Our goal is a crystal with a minimum direct gap of 6.499 eV, within 0.200 eV, chosen from 13 crystals of space group C2 that contain oxygen. The calculations use r2SCAN in the unnamed code, and we run them for one candidate at a time.

For each candidate, the mean nearest-neighbour distance is already known from earlier calculations. The table that follows lists them.

| candidate | mean nearest-neighbour distance (Å) |
|---|---|
| SiO2 | 1.6125 |
| HfSi2O6 | 1.6515 |
| Li4GeCO6 | 1.6376 |
| ScGaSi2O7 | 1.6962 |
| LaYSi2O7 | 1.7521 |
| LaScSi2O7 | 1.7323 |
| BaSr2Sn3O6 | 2.1855 |
| Na3LiNb4O12 | 1.9725 |
| Li4ZrCO6 | 1.6879 |
| ScAlSi2O7 | 1.6885 |
| ScInSi2O7 | 1.7122 |
| TiSiO4 | 1.6928 |
| Al2In2S5O | 2.2551 |

Let us use what is already known about crystals of space group C2 that contain oxygen. For these crystals, earlier results show that a larger mean nearest-neighbour distance mostly comes with a smaller minimum direct gap, and this helps us decide which candidate to try. We start with BaSr2Sn3O6, whose minimum direct gap comes out as 0.394 eV. Too low, so next comes SiO2 with a smaller mean nearest-neighbour distance of 1.6125 Å, giving 6.528 eV. This matches the target of 6.499 eV, so this crystal is the one we were looking for. The search took two runs.